Finding a crystal with a given ionisation energy among films with (010) faces

Calculations with PBE in CP2K are used to search 11 films with (010) faces. The target is an ionisation energy of 5.0 eV, with a tolerance of 0.1 eV. One candidate is calculated at a time. A prior relaxation with PBEsol provided the crystal structures. The band gap of each candidate is known from earlier calculations. The values are listed below.

| candidate | crystal structure | film | band gap (eV) |
|---|---|---|---|
| Mg2SnO4(010) | Pbam | 9.8 Å | 2.967 |
| NaBiS2(010) | Fdd2 | 11.6 Å | 0.873 |
| AlGaInN3(010) | Cm | 4.9 Å | 0.850 |
| HfTiO4(010) | Pc | 4.7 Å | 3.849 |
| GaIn3As2P2(010) | Cm | 4.2 Å | 1.691 |
| Ge4TeSeS2(010) | Cm | 4.0 Å | 1.029 |
| Si3GeF(010) | – | 13 Å, H-capped, F at the surface | 0.639 |
| AlGaB2N4(010) | Cm | 4.2 Å | 1.528 |
| SiGeO4(010) | Pc | 7.1 Å | 3.010 |
| BaTiAg2Se4(010) | I222 | 3.7 Å | 1.465 |
| PdPtSe4(010) | P2_1/c | 8.9 Å | 0.258 |

For films with (010) faces, earlier results indicate that the band gap and the ionisation energy tend to rise together. This informs which candidate to try.

1. The first candidate is AlGaB2N4(010). Its ionisation energy comes out as 5.5 eV.
2. This is too high. The next candidate should have a smaller band gap. We take Ge4TeSeS2(010), with a band gap of 1.029 eV. It gives 5.1 eV.

The search is complete after two runs. This is the crystal sought.